Calculations with PET-OMAD-S in UPET 0.3.1 are used, one candidate at a time, to find which of 12 crystals that contain lithium has a transverse speed of sound of 1.375 km/s to within 0.080 km/s.

Values of the volume per atom, known from earlier calculations, are collected below for all candidates.

| candidate | volume per atom (Å³) |
|---|---|
| KLiTe (P6_3/mmc) | 30.23 |
| LiAl3 (Cu3Au type) | 15.99 |
| Li8Te3S (Pm-3m) | 20.38 |
| LiGa2AgTe4 (I-4) | 29.56 |
| LiCu2Si (Heusler) | 11.46 |
| Li4Mg4Bi3As (P-43m) | 23.96 |
| K3LiI4 (Pm-3m) | 39.56 |
| Li2Nb3TeS6 (Amm2) | 19.19 |
| Li5Hg (P-6m2) | 20.25 |
| Li4I3Cl (Pm-3m) | 23.70 |
| Li2Zn2AsP (P-4m2) | 16.05 |
| Li2AlGaSe4 (I-4) | 22.94 |

Within crystals that contain lithium, earlier results show that the transverse speed of sound is mostly lower where the volume per atom is larger. This tendency guides the selection.

With Li4Mg4Bi3As as the first candidate, the result is 2.243 km/s.

To bring the value down, the next candidate is KLiTe, whose volume per atom is larger at 30.23 Å³. The result is 2.014 km/s.

Too high a result points to a larger volume per atom, and K3LiI4, at 39.56 Å³, is calculated next, yielding 1.387 km/s.

Here the tolerance is met, and this crystal is the one that was looked for.